# Dependence of the lattice parameter a of Ga2FeTe4 (P-42m) on the pressure

The aim here is to find the pressure that gives Ga2FeTe4 (P-42m) a lattice parameter a of 5.7967 Å within 0.0100 Å. All calculations were done with MACE-MPA-0 in MACE. Only 0, 1.5, 3 and 6 GPa can be used as settings.

I started at 0 GPa, which gives 6.0374 Å. I found the value to be too high. As pressure usually shortens the lattice parameters, the next setting to try was 3 GPa, and it gave 5.9148 Å. A linear estimate from the last two points gives about 5.9 GPa, so I chose the nearest available setting, 6 GPa. This yields 5.7983 Å. This is within the tolerance of the target, so I stopped the search here.